Among 17 crystals of the Cu3Au type, the task is to find one with a density of 9.94 g/cm³, within 0.50 g/cm³. The density is calculated with PBEsol in VASP 6.6.1, one candidate at a time.

The table below lists the mean atomic mass of each candidate, which is already known.

| candidate | mean atomic mass (u) |
|---|---|
| Al3Au | 69.5 |
| LiCu3 | 49.4 |
| CoCu3 | 62.4 |
| TaPt3 | 191.5 |
| AuSn3 | 138.3 |
| NbFe3 | 65.1 |
| Mn3Ga | 58.6 |
| La3Tl | 155.3 |
| ZrPt3 | 169.1 |
| Pd3Ru | 105.1 |
| Pt3Rh | 172.0 |
| HfIr3 | 188.8 |
| CoAu3 | 162.5 |
| NaPb3 | 161.1 |
| CoAg3 | 95.6 |
| VAu3 | 160.5 |
| Ta3Sn | 165.4 |

In earlier results for crystals of the Cu3Au type, the mean atomic mass and the density mostly rise together, so that a higher mean atomic mass tends to mean a higher density. The candidates are picked with this in mind.

1. We start with LiCu3, which gives 7.17 g/cm³.
2. Since the value is too low, the next choice is Al3Au, with a higher mean atomic mass of 69.5 u. The result is 7.14 g/cm³.
3. With Al3Au, the value moved away from the target despite the rule of thumb, so the mean atomic mass is not the whole story. The search carries on from here. Since the value is too low, the next choice is Pd3Ru, with a higher mean atomic mass of 105.1 u. The result is 12.29 g/cm³.
4. A linear estimate puts the target at a mean atomic mass of about 88.9 u. Of the remaining crystals, CoAg3 comes closest with 95.6 u, and its calculation gives 10.41 g/cm³.

With this result, the search for a crystal near 9.94 g/cm³ is complete.